Among 13 films with (11-20) faces, which has a surface energy of 0.78 J/m², within 0.05 J/m²? To find out, we calculated the surface energy of one candidate at a time with PET-OMat-S+D3(BJ) in UPET.

Below, the candidates are listed together with their mean nearest-neighbour distance from earlier calculations.

```
candidate,crystal structure,film,mean nearest-neighbour distance (Å)
ZnTe(11-20),wurtzite,12.8 Å,2.61
ZnHgS2(11-20),P3m1,3.9 Å,2.32
Hf2P2S(11-20),P-3m1,3.8 Å,2.46
Al2GaAsP2(11-20),P3m1,3.9 Å,2.33
GaInSbAs(11-20),R3m,8.6 Å,2.56
Al2GaSbAs2(11-20),P3m1,6.2 Å,2.49
AlIn3P4(11-20),P3m1,4.1 Å,2.44
AlBPN(11-20),P3m1,7.9 Å,1.71
GaInAsP(11-20),R3m,6.2 Å,2.42
InAgAsI(11-20),R3m,4.3 Å,2.60
ZnCdTe2(11-20),P3m1,4.5 Å,2.66
GaInN2(11-20),R3m,10.2 Å,1.97
Al2Ga3P5(11-20),R3m,5.8 Å,2.34
```

Among films with (11-20) faces, a larger mean nearest-neighbour distance mostly goes with a lower surface energy, according to earlier results. This guides which candidate to try next.

For the first candidate, AlIn3P4(11-20), the calculation yields a surface energy of 0.70 J/m². Too low a value calls for a smaller mean nearest-neighbour distance. The next candidate is GaInAsP(11-20), at 2.42 Å, and it gives 0.82 J/m². This crystal therefore meets the requirement, and no further candidates need to be calculated.